### On the biaxial strain in the (001) plane required for a given mean nearest-neighbour distance of In3SbAsP (Imm2)

This section seeks the biaxial strain in the (001) plane that brings the mean nearest-neighbour distance of In3SbAsP (Imm2) to 2.6784 Å within 0.0010 Å, using a series of TPSS calculations in VASP. The set of settings at which calculations were possible is limited to -0.75, 0, +0.75 and +1.5 %.

At +1.5 %, the initial run yields 2.6850 Å.

The search has so far produced a value that is too high. As stretching a crystal usually moves its atoms apart, the next run is made at 0 %, which returns 2.6723 Å.

A straight line through the preceding two runs meets the target at approximately +0.72 %. Since +0.75 % is the nearest setting available, the calculation is made there, giving 2.6788 Å.

This lies within the tolerance around the target of 2.6784 Å, and the search ends after three runs.